### Selecting from crystals of space group P4/mmm by Debye temperature

Among 8 crystals of space group P4/mmm, the aim is a Debye temperature of 181 K within 20 K. Candidates are calculated one after another with r2SCAN+rVV10 in VASP.

Known values of mean atomic mass for all candidates:

| candidate | mean atomic mass (u) |
|---|---|
| BaPbBi2 | 191 |
| MgSnTe2 | 100 |
| BaGaO2F | 52 |
| MgSnSe2 | 75 |
| YScN2 | 40 |
| HgPbTe2 | 166 |
| BaScO2F | 47 |
| HgCdTe2 | 142 |

In earlier results for crystals of space group P4/mmm, those with a higher mean atomic mass were mostly the ones with a lower Debye temperature. This is used to pick the next candidate.

First comes BaScO2F, whose Debye temperature comes out as 531 K. Since the result is too high, the next candidate has a higher mean atomic mass. HgCdTe2, with 142 u, gives 181 K. That is close enough to 181 K, so the search stops after two runs.